## On the choice of biaxial strain in the (100) plane for a specified in-plane stress in Mo2S3 (P2_1/m)

The question is at which biaxial strain in the (100) plane the in-plane stress of Mo2S3 (P2_1/m) reaches 2.6 GPa, within 0.5 GPa. It is answered by calculations with PBE in GPAW 26.7.0. At settings other than -2.4, -1.2, +1.2 and +2.4 %, no runs could be done.

The first run, at +2.4 %, gives 4.2 GPa.

The current result is too high, and more stretching needs more tensile stress. This fixes the side on which the next setting is chosen. At -1.2 % the calculation gives -2.7 GPa.

A straight line through the last two runs reaches the target at about +1.6 %. The nearest available setting is +1.2 %, which gives 2.3 GPa.

This lies within the tolerance, and the search ends after three runs.